### InCo4Bi (P-6m2): setting the net spin moment per atom through the choice of pressure

To find the pressure at which InCo4Bi (P-6m2) has a net spin moment per atom of 0.426 μB (within 0.010 μB), I ran a series of PBEsol calculations in GPAW 26.7.0. No settings other than 0, 3, 6 and 12 GPa can be used for the runs.

At 0 GPa, the calculation gives 0.618 μB. With the first run at the end of the available range giving a value that is too high, all remaining settings lie on one side of it. Of these, 3 GPa is tried next and gives 0.561 μB. A straight line through the last two runs reaches the target at about 10.1 GPa. The nearest available setting is 12 GPa, which gave 0.427 μB. With the result inside the tolerance, the search stops at this point.